**Matching a target Grüneisen parameter within a set of crystals with the half-Heusler structure**

The task is to identify, among 11 crystals with the half-Heusler structure, a crystal whose Grüneisen parameter equals 1.65 within 0.01. Calculations are performed with PBEsol in VASP 6.6.1 for one candidate at a time. The table below gives, for each candidate, the Debye temperature obtained in earlier calculations.

```
candidate  elastic Debye temperature (K)
ZrPtSi                            338.68
TiNiSn                            408.79
ScAuSn                            276.22
MgNiBi                            267.55
LuNiSb                            319.92
ScAuSi                            315.35
LuAuSn                            233.96
HfNiSn                            351.08
ScAuGe                            278.28
ZrPtGe                            311.69
MgCuBi                            246.12
```

In earlier results for crystals with the half-Heusler structure, those with a higher Debye temperature have mostly shown a smaller Grüneisen parameter, and the selection of candidates relies on this.

The first candidate is ZrPtGe, for which the Grüneisen parameter comes out as 1.61. Because the last result is too low, we move to ScAuGe, whose Debye temperature of 278.28 K is lower. The calculation yields 1.64. The crystal therefore matches the target within the tolerance and is the one the search was looking for.